This section traces a search for the biaxial strain in the (001) plane at which the maximum zone-centre phonon frequency without LO shift of Sn (I4_1/amd) equals 122.5 cm⁻¹, within 2.0 cm⁻¹, based on PBEsol calculations performed in the unnamed plane-wave code. It should be kept in mind that the calculations were restricted to 0, +1.5, +3 and +4.5 %.

The first run, at 0 %, gives 132.4 cm⁻¹.

Starting from an end setting, the search obtained a value above the target, so only settings on the opposite side remain under consideration. Of these, +1.5 % is taken next and gives 121.4 cm⁻¹.

The value falls within the tolerance, and the search stops here, having used two runs.

An interpolation between the runs places the exact value of 122.5 cm⁻¹ near +1.35 %.